### The biaxial strain in the (11-20) plane required for a prescribed minimum direct gap in Mg2SeS (R-3m)

For Mg2SeS (R-3m), I determine with mBJ calculations in VASP 6.6.1 the biaxial strain in the (11-20) plane at which the minimum direct gap comes to 3.455 eV within 0.020 eV. The geometries come from an earlier relaxation with PBEsol, not from the method used for the properties. Only the settings -2.4, -1.2, 0, +1.2 and +2.4 % could be computed, so the answer has to be chosen from among them.

I begin at 0 %, where I find 3.766 eV.

The value lies above the target. With only one point I cannot tell the direction, so I try +2.4 % next and obtain 3.464 eV. This is close enough to 3.455 eV to meet the tolerance, and I stopped there.